At which pressure does the volume per atom of SiC (P6_3mc) come to 10.25 Å³, within 0.02 Å³? We answer this with r2SCAN runs in the unnamed code. The only settings we can calculate are -2, 0, 2.1 and 9 GPa.

The run at 0 GPa gives 10.34 Å³.

The current value is too high. Because pressure lowers the volume per atom, the search continues with 2.1 GPa and gets 10.24 Å³. That is within the tolerance. The search takes two runs in total.